Target: volume per atom of Cs2PbCl6 (Fm-3m) equal to 35.302 Å³, tolerance 0.020 Å³. Variable: strain along [111] under uniaxial stress. Method: PBE. Program: GPAW 26.7.0. Runs are available only at the following settings: 0, +0.75, +1.5 and +2.25 %.

The initial calculation at 0 % yields 35.032 Å³.

The current result is too low. It is known that stretching a crystal usually gives it more volume. Accordingly, +1.5 % is chosen next. Result: 35.307 Å³.

The search is terminated: the tolerance is satisfied after two runs.

Interpolation between the runs gives exactly 35.302 Å³ at about +1.473 %.